Finding the number of layers that gives BN (Fmm2) a target effective electron mass

The effective electron mass of BN (Fmm2) depends on the number of layers, and the task is to find the setting at which it equals 0.91 mₑ within 0.03 mₑ. All calculations use LDA in GPAW. The crystal structures were not relaxed with the method used for the properties but, in a preceding step, with rev-vdW-DF2. For this question, the available settings are 1, 2, 3 and 4 layers. Runs at any setting in between cannot be made.

At 2 layers, the first run gives a value of 0.44 mₑ. The result so far is too low, but with only one point the direction of change is not yet known. A second run at 4 layers gives 0.41 mₑ. The last step went in the wrong direction, so the next run is made on the other side, at 1 layer. It gives 0.93 mₑ. This result lies close enough to the target, so no further runs are needed.